### A crystal with a chosen electron affinity among sheets that contain selenium

We looked for a crystal among 9 sheets that contain selenium whose electron affinity is 5.21 eV, within 0.05 eV, calculating one candidate at a time using HSE03 in VASP. The crystal structures were relaxed beforehand with PBE+D3(BJ), a different method from the one used for the values here.

Previous calculations already provide the band gap for all candidates. They are collected in the table.

| candidate | form | band gap (eV) |
|---|---|---|
| GeSeS | 2 layers | 0.338 |
| Al2SeS | single layer | 2.664 |
| ZrSe2 | 4 layers | 0.679 |
| Sc2CdSe4 | single layer | 1.868 |
| GaInSeS | 2 layers | 1.855 |
| GaInSe2 | 2 layers | 1.780 |
| SnSe2 | 2 layers | 1.122 |
| InSe | single layer | 2.304 |
| Bi2Se3 | 3 layers | 0.679 |

Among sheets that contain selenium, a larger band gap has mostly gone with a smaller electron affinity in earlier results, and the search uses this.

A first calculation for Sc2CdSe4 yields an electron affinity of 3.88 eV.

That is too low, so a crystal with a smaller band gap comes next: GeSeS, with a band gap of 0.338 eV. It gives 5.86 eV.

That is too high, so a crystal with a larger band gap comes next: SnSe2, with a band gap of 1.122 eV. It gives 5.22 eV.

This crystal is the one we were looking for, so the search stops here.